# Target minimum direct gap of GeO2 (C222_1): scan over biaxial strain in the (001) plane

This search looked for the biaxial strain in the (001) plane at which GeO2 (C222_1) had a minimum direct gap of 3.60 eV, within 0.01 eV. All runs used PBE in GPAW 26.7.0. All structures used here had first been relaxed with PBEsol. Runs were limited to -2, -1, 0, +1 and +2 %, and the answer was sought among these settings only.

The first run, at +1 %, gave 3.55 eV.

The value was below the target. Since a single run gave no direction, we tried −1 % next, which gave 3.60 eV.

This was within the tolerance, and the search ended there.